The pressure is varied until the calculated band gap of MgGeSn4O6 (P4mm) comes within 0.03 eV of 0.92 eV. All runs use HSE06@PBE in GPAW. Structural relaxation preceded these calculations and was performed with rev-vdW-DF2. No settings other than 0, 1.5, 3 and 4.5 GPa are accessible to calculation.

At 0 GPa, the first run yields 1.19 eV.

At the limit of the range the value obtained was higher than required. The search therefore moves inward to 3 GPa, for which the calculation gives 0.70 eV.

The straight line through the two most recent points crosses the target at about 1.7 GPa. A run at 1.5 GPa, the nearest available setting, gives 0.90 eV.

This satisfies the tolerance. In total the search comprised three runs.